## The density as a criterion for choosing among crystals that contain selenium

There are 12 crystals that contain selenium to choose from. We look for one with a density of 8.5 g/cm³, within 0.2 g/cm³, calculating one candidate at a time with optB88-vdW in CP2K 2026.2.

We know the mean atomic mass of all candidates beforehand. It is given in the table.

```
candidate      structure  mean atomic mass (u)
HfSeS                R3m                  96.5
WSe2            P6_3/mmc                 113.9
WSnTeSe3            C2/m                 111.2
PtPbTeSe          P4/mmm                 152.2
ZrSn2Se3S3            Cm                  73.5
WSnTe3Se            C2/m                 127.4
TlAuSe2            I-4m2                 139.8
GeSnSb4Te4Se4         Cm                 107.5
Rb4SeS            P4/mmm                  75.5
TiTeSe              P3m1                  84.8
TaMoTe2Se2          P3m1                 115.0
W4TeSe4S3           P3m1                 106.3
```

The choice is guided by a trend seen in earlier results for crystals that contain selenium. In these, the density is mostly higher where the mean atomic mass is higher. For PtPbTeSe, the first candidate, the calculation yields 9.7 g/cm³. Since the value is too high, the next candidate should have a lower mean atomic mass. For TlAuSe2 (139.8 u), the result is 8.7 g/cm³. This value is close enough to the target of 8.5 g/cm³. The search among the crystals ends here.